### Screening crystals of space group P-6m2 by effective hole mass

Here we go through 14 crystals of space group P-6m2, calculating the effective hole mass of one at a time with r2SCAN+D3(BJ) in VASP 6.6.1, until one reaches 0.275 mₑ within 0.020 mₑ. Here are the band gaps of the candidates, from calculations done before.

| candidate | band gap (eV) |
|---|---|
| GaTlS2 | 0.725 |
| Ga4Te3Se | 0.337 |
| MgZnO2 | 1.813 |
| InSe | 0.818 |
| In4SeS3 | 1.151 |
| WMoSe2S2 | 0.571 |
| AlSe | 1.541 |
| AlBPN | 1.001 |
| AlBAsN | 0.845 |
| In2TeSe | 0.400 |
| InTe | 0.739 |
| Al2GaB3N6 | 1.252 |
| W3MoS8 | 0.938 |
| GaInTeSe | 0.721 |

Among crystals of space group P-6m2, a larger band gap has in earlier results mostly gone with a larger effective hole mass, and we use this to pick the next candidate. The search begins with InTe. Its calculated effective hole mass is 0.182 mₑ. The result is below the target. Next is AlBAsN, with a larger band gap of 0.845 eV, which gives 0.192 mₑ. A straight line through the last two points reaches the target at a band gap near 1.725 eV. The best match left is MgZnO2, with a band gap of 1.813 eV, which gives 1.016 mₑ. Linear estimation from the last two results points to a band gap of about 0.943 eV. Next is W3MoS8, closest at 0.938 eV, giving 0.684 mₑ. We did not find the crystal we were looking for. The results and the guiding rule narrow the band gap down to the range from 0.845 eV to 0.938 eV, yet no untried candidate on our list sits inside it. Of everything computed, AlBAsN's value of 0.192 mₑ came closest.